Minimum direct gap as a criterion for choosing among crystals that contain arsenic

The aim is to identify, among 12 crystals that contain arsenic, a crystal with a minimum direct gap within 0.10 eV of 6.69 eV. The minimum direct gap is obtained with r2SCAN in VASP 6.6.1 for a single candidate at a time.

The mean nearest-neighbour distance of each candidate, known from earlier calculations, is listed in the table below.

```json
[
  {"candidate": "Al4AsP3", "structure": "Pm", "mean nearest-neighbour distance (Å)": 2.3781},
  {"candidate": "Ga6As5P", "structure": "Cm", "mean nearest-neighbour distance (Å)": 2.4222},
  {"candidate": "Sr2TlAsI2", "structure": "P-6m2", "mean nearest-neighbour distance (Å)": 3.3245},
  {"candidate": "AlGaAsP", "structure": "I2_12_12_1", "mean nearest-neighbour distance (Å)": 2.3894},
  {"candidate": "LiAsF6", "structure": "R-3", "mean nearest-neighbour distance (Å)": 1.7757},
  {"candidate": "Ga2InAs2P", "structure": "Imm2", "mean nearest-neighbour distance (Å)": 2.4228},
  {"candidate": "Sr3As2", "structure": "R-3c", "mean nearest-neighbour distance (Å)": 3.0822},
  {"candidate": "GaAlAs2", "structure": "Pmc2_1", "mean nearest-neighbour distance (Å)": 2.4518},
  {"candidate": "Al4Ga3As6N", "structure": "R3m", "mean nearest-neighbour distance (Å)": 2.3405},
  {"candidate": "BiAsO4", "structure": "I4_1/a", "mean nearest-neighbour distance (Å)": 1.8271},
  {"candidate": "PbAs2O6", "structure": "P-31m", "mean nearest-neighbour distance (Å)": 1.9211},
  {"candidate": "Al2In2Sb3As", "structure": "Pmm2", "mean nearest-neighbour distance (Å)": 2.6583}
]
```

For crystals that contain arsenic, previous results indicate that the minimum direct gap is mostly smaller where the mean nearest-neighbour distance is larger. The choice of the next candidate is based on this trend.

The first calculation concerns Ga6As5P, and the result is 1.14 eV. Since the value is too low, LiAsF6 is calculated next, its mean nearest-neighbour distance (1.7757 Å) being smaller. The result is 6.69 eV. This crystal is the one sought, and the search concludes after two runs.